To find the share of Se replaced by S at which VCu3Se4 (P-43m) had a mean nearest-neighbour distance of 2.268 Å, within 0.003 Å, a series of PBEsol calculations was run in VASP 6.6.1. Runs could be performed only at 0, 25, 50, 75 and 100 %.

The search began at 25 %, which gave 2.275 Å. The value was too high. Since one run alone did not show which way to go, a second run followed at 50 %, giving 2.259 Å. The target of 2.268 Å lay between the results for 25 % and 50 %, which were neighbouring settings, but neither result was within the tolerance. The closer of the two was 25 %, with 2.275 Å. A straight line between the two results reached the target at about 36 %.